This entry determines the strain along [001] under uniaxial stress at which the mean nearest-neighbour distance of Al2Ga2SnO8 (C2/m) reaches 1.9208 Å, within 0.0005 Å, using revPBE calculations in SIESTA. The data cover the settings 0, +1, +2 and +3 % and no others.

The first run, at +2 %, gives 1.9168 Å. Given that stretching a crystal usually moves its atoms apart, and that the present result is too low, the search continues with +3 %. The value there is 1.9205 Å. Here the result is close enough to 1.9208 Å to fall within the tolerance, which ends the search.